The question was at which pressure the volume per atom of Al2SbAs (P4/mmm) reached 20.568 Å³, within 0.050 Å³. We answered it with TPSS calculations in VASP 6.6.1. The answer had to come from runs at 0, 1, 2 and 4 GPa. Those were the only settings allowed.

First we tried 4 GPa. That gave 20.120 Å³. The current value was too low. The next step followed from the fact that pressure lowers the volume per atom. We chose 2 GPa. It gave 20.593 Å³. The result was close enough to the target of 20.568 Å³. The search ended after two runs. Interpolating between the runs, exactly 20.568 Å³ would have been reached at about 2.11 GPa.